The aim was an electron affinity of 3.696 eV for SnSe (single layer), with a tolerance of 0.010 eV, reached by varying the biaxial strain in its plane. All runs were done in Quantum ESPRESSO at the PBEsol level. Runs were available for 0, +1.5, +3 and +4.5 %, and only for these.

At +1.5 %, the starting point, the result was 3.569 eV. Since the result was too low and a single run gave no direction, a second run followed at +3 %. The result was 3.640 eV. A straight line through the last two runs reached the target at about +4.2 %. The nearest available setting was +4.5 %, which gave 3.701 eV. With this the target of 3.696 eV was met within the tolerance, and the search stopped.